### Finding a wanted mean nearest-neighbour distance among crystals that contain gallium

Which of 13 crystals that contain gallium has a mean nearest-neighbour distance of 2.070 Å, within 0.030 Å? The mean nearest-neighbour distance is calculated one candidate at a time with PBE in Quantum ESPRESSO. We already have the mean atomic mass for every candidate, as follows.

```
candidate,mean atomic mass (u)
Ga3Ag2 (P-3m1),85.0
YGaN2 (R3m),46.7
GaInBN3 (P3m1),39.6
AlGa2InAs2P2 (Pm),61.6
GaSb3As4 (R3m),91.8
V3Ga (Pm-3n),55.6
Sc3GaN4 (P-6m2),32.6
Ga3In5N8 (P-4),56.0
AlGa2In2P5 (R3m),55.1
GaW3C (Pm-3m),126.7
Ga2BiP (R3m),94.8
Ga2InN3 (P-3m1),49.4
LuGa2InO6 (Cm),52.5
```

In earlier results for crystals that contain gallium, mean atomic mass and mean nearest-neighbour distance mostly rise together. We pick candidates with this in mind.

We start with V3Ga, which gives 2.464 Å. The result exceeds the target. We move to GaInBN3, with a lower mean atomic mass of 39.6 u, and get 1.788 Å. A straight line through the last two results puts the target at a mean atomic mass of about 46.3 u. Of those left, YGaN2 is nearest, with 46.7 u. It gives 2.052 Å. That is within the tolerance, so this crystal is the one sought. The search took three runs.